### Finding a crystal with a given mean nearest-neighbour distance among crystals of two elements

This search goes through 14 crystals of two elements to find one with a mean nearest-neighbour distance of 2.7430 Å, within 0.0300 Å. Candidates are calculated one by one with MACE-MPA-0, using MACE.

Below, the candidates are listed together with their mean atomic mass, which is known beforehand.

```
candidate  structure  mean atomic mass (u)
Re3P           I-42m                147.40
SiSn            Amm2                 73.40
TiGe        P6_3/mmc                 60.25
TaP4          P4/mmm                 60.97
TiMo       CsCl type                 71.91
CoAg3           R-3m                 95.64
PtIr            Pmmn                193.65
Zr3C2           R-3m                 59.54
TlI        CsCl type                165.64
ZrPb2           Cmcm                168.54
PdSb2           C2/c                116.65
TiW2       CdI2 type                138.52
SrC2          I4/mmm                 37.21
Si2Ge3           R3m                 54.81
```

To decide which candidate to try, we use what is known about crystals of two elements. Earlier results show that those with a higher mean atomic mass mostly have a larger mean nearest-neighbour distance.

Starting with SrC2, we obtain 1.7613 Å.

The result is below the target. The next choice is a crystal with a higher mean atomic mass: TiW2, at 138.52 u. It gives 2.7346 Å.

The value is within the tolerance. This crystal is therefore the one sought, and the search ends after two runs.